Objective: a density of states near the Fermi level of 1.06 states/eV per atom ± 0.01 states/eV per atom for ZrTiVN (P-6m2), reached by adjusting the biaxial strain in the (0001) plane. Method: PBEsol, run in VASP 6.6.1. Runs can only be made at the following settings: -3, -2, -1 and 0 %.

The first run, at 0 %, gives 1.15 states/eV per atom. With -1 %, the next run gives 1.11 states/eV per atom. This follows from the first run, which used the outermost setting and returned a value that was too high, so only one side of the range was left to search.

A straight line through the last two runs reaches the target at about -2.3 %. The nearest available setting, -2 %, gives 1.09 states/eV per atom. The last two runs, joined by a straight line, point to roughly -3.5 %. Run at -3 %: 1.06 states/eV per atom. This agrees with the target within tolerance, which ends the search.